**The electron affinity of films that contain sulfur: a screening for a target value**

Which of 11 films that contain sulfur has an electron affinity of 3.32 eV, within 0.08 eV? Calculations with PBE in GPAW are run for one candidate at a time. The atomic positions and cell shapes had been optimised with r2SCAN in advance. For each candidate, earlier calculations provide the band gap. They are summarised below.

| candidate | crystal structure | film | band gap (eV) |
|---|---|---|---|
| ZnS(001) | P4_2/mnm | 7.6 Å | 2.660 |
| MgCdSeS(11-20) | P3m1 | 8.3 Å | 2.347 |
| CdHgTeS(11-20) | P3m1 | 8.7 Å | 1.178 |
| MgS(001) | rock salt | 7.8 Å | 2.799 |
| Zn2BeSeS2(010) | Imm2 | 5.6 Å | 2.355 |
| CdS(110) | zinc blende | 12.4 Å | 1.500 |
| NaYS2(11-20) | R-3m | 3.9 Å | 3.123 |
| CdHgS2(100) | Pca2_1 | 3.6 Å | 1.431 |
| CuInS2(110) | I-42d | 9.7 Å | 0.669 |
| SnSeS(110) | Imma | 10.6 Å | 0.621 |
| K2S(111) | antifluorite | 4.2 Å | 1.679 |

In films that contain sulfur, the electron affinity and the band gap have mostly varied in opposite directions in earlier results. The search relies on this tendency when choosing candidates. The search starts with CdS(110), which gives 4.48 eV. The result is above the target. Moving to a larger band gap leads to Zn2BeSeS2(010), whose band gap is 2.355 eV. The calculation gives 3.36 eV. This is the crystal that was looked for. No further candidate needs to be examined.